### Zr2TlC (P6_3/mmc): finding the biaxial strain in the (11-20) plane that gives a wanted mean nearest-neighbour distance

The question is which biaxial strain in the (11-20) plane gives Zr2TlC (P6_3/mmc) a mean nearest-neighbour distance of 2.504 Å, within 0.004 Å. It was answered by calculations with PET-OMAD-S in UPET. Calculations are available only at the following settings: -3, -1.5, 0, +1.5 and +3 %.

Starting from -1.5 %, the first result is 2.475 Å.

The value so far is too low. Since stretching a crystal usually moves its atoms apart, the next setting to try is 0 %, which gives 2.504 Å. That is close enough to the target of 2.504 Å, and the search ends.